A search is made among 9 crystals of four elements for a heat capacity at 300 K of 25.17 J/(K·mol of atoms), within 0.20 J/(K·mol of atoms). One candidate at a time is calculated, with PET-OMAD-S in UPET. Known volume per atom of the candidates, from previous calculations:

| candidate | structure | volume per atom (Å³) |
|---|---|---|
| BaMg2BiAs | C2/m | 29.80 |
| GaIn3As3P | R3m | 26.18 |
| K3La2YTe6 | C2/m | 36.55 |
| ZnCu2GeS4 | I-42m | 18.17 |
| LiZnPtSn | F-43m | 15.54 |
| WMoPb2O8 | I-4 | 14.79 |
| Sr4H4Br3Cl | I4mm | 20.35 |
| Mg4Ni3AgSb4 | P-43m | 19.15 |
| YScNi2Bi2 | P-4m2 | 20.69 |

Earlier results for crystals of four elements show that those with a larger volume per atom mostly have a higher heat capacity at 300 K. This was used to guide the choice. The search starts with YScNi2Bi2, for which a heat capacity at 300 K of 24.26 J/(K·mol of atoms) is obtained. The result is too low, so a crystal with a larger volume per atom is taken next: BaMg2BiAs, with 29.80 Å³. It gives 24.33 J/(K·mol of atoms). To bring the result up, K3La2YTe6 is calculated next, with a larger volume per atom of 36.55 Å³. It gives 25.07 J/(K·mol of atoms). With this, a crystal matching the target of 25.17 J/(K·mol of atoms) is identified. The search ends here.